## Control of film height in GeBiSbS4 (single layer) by biaxial strain in its plane

For GeBiSbS4 (single layer), the biaxial strain in its plane is sought at which the film height equals 9.90 Å to within 0.02 Å. Each run uses PET-OMAD-S in UPET 0.3.1. The available settings are limited to 0, +0.8, +1.6 and +3.2 %.

We start at 0 %, which gives 9.94 Å. Settings on only one side remain after the first run, at an extreme setting, returned a value that is too high. Running +0.8 % next gives 9.85 Å. The search ends without a match. Settings 0 % and +0.8 % are neighbours and bracket 9.90 Å, yet both results fall outside the tolerance. The nearest result is 9.94 Å, from 0 %, and a straight line between the two gives the target at roughly +0.36 %.